At which share of Te replaced by S does the density of Sc2GeTe3Se (Imm2) equal 3.8 g/cm³, within 0.1 g/cm³? Calculations with PET-OMAD-S in UPET 0.3.1 settle it. The search is limited to 0, 33.3, 66.7 and 100 %. Runs cannot be made at any other setting.

First run: at 66.7 %, the value is 4.5 g/cm³.

The value is above the target. One run does not show which way to go. So a second run is made at 100 %, giving 3.9 g/cm³. This is within the tolerance. The search ends.